The aim is to find the biaxial strain in the (001) plane at which the volume per atom of GeC7 (P-43m) reaches 7.126 Å³, within 0.010 Å³. This is determined by calculations with PBE in GPAW 26.7.0. Calculations are available only at the following settings: -1, -0.5, 0, +0.5 and +1 %.

A first calculation at 0 % gives 7.243 Å³. It is known that stretching a crystal usually gives it more volume. As the value was too high, the search moved to −0.5 %, and the result was 7.186 Å³. Linear estimation from the last two runs places the target near −1.03 %. The closest available setting, −1 %, gives 7.130 Å³. The result agrees with the target of 7.126 Å³ within the tolerance, so no further runs were made.

All runs are collected in the following table in the order of execution.

| strain (%) | volume per atom (Å³) |
|---|---|
| 0 | 7.243 |
| −0.5 | 7.186 |
| −1 | 7.130 |